Which of 10 point defects in crystals that contain selenium has a defect formation energy of 1.283 eV, within 0.100 eV? The defect formation energy was calculated for one candidate at a time with PBEsol in VASP 6.6.1. For each candidate, the maximum shift of a host atom has already been calculated. These values are collected below.

| candidate | crystal structure | defect | max. shift of a host atom (Å) |
|---|---|---|---|
| SrGa2Se4 | Cccm | Ar interstitial, cell of 29 atoms | 0.093 |
| Zn6Te5Se | P3m1 | Te vacancy (site 4 of 5), cell of 35 atoms | 0.834 |
| Mg4TeSe3 | Cm | Mg vacancy (site 1 of 4), cell of 31 atoms | 0.535 |
| Mg2Zn4Te3Se3 | P3m1 | Mg vacancy (next to 3 Se and 1 Te), cell of 35 atoms | 0.272 |
| Pb5SeS4 | R-3m | S interstitial, cell of 31 atoms | 1.005 |
| PdTeSe | P3m1 | Pd vacancy, cell of 26 atoms | 0.375 |
| Sn2PbTe2Se | P3m1 | Pb vacancy, cell of 23 atoms | 0.219 |
| Hf4Te4SeS3 | – | Se-on-Te antisite (site 1 of 2), sheet, cell of 36 atoms | 0.039 |
| InCuSe2 | I-42d | Cu-on-In antisite, cell of 32 atoms | 0.206 |
| PdPtTe2Se2 | P3m1 | Se vacancy (next to 3 Pt), cell of 23 atoms | 0.158 |

Among point defects in crystals that contain selenium, a larger maximum shift of a host atom has in earlier results mostly gone together with a higher defect formation energy, and the search makes use of this.

For the Cu-on-In antisite in InCuSe2, the first candidate, the calculated defect formation energy is 1.122 eV.

The value lies below the target. The Pb vacancy in Sn2PbTe2Se, whose maximum shift of a host atom is larger at 0.219 Å, is therefore calculated next and gives 1.203 eV.

The result falls within the tolerance, so this crystal is the one that was looked for, and the search ends after two runs.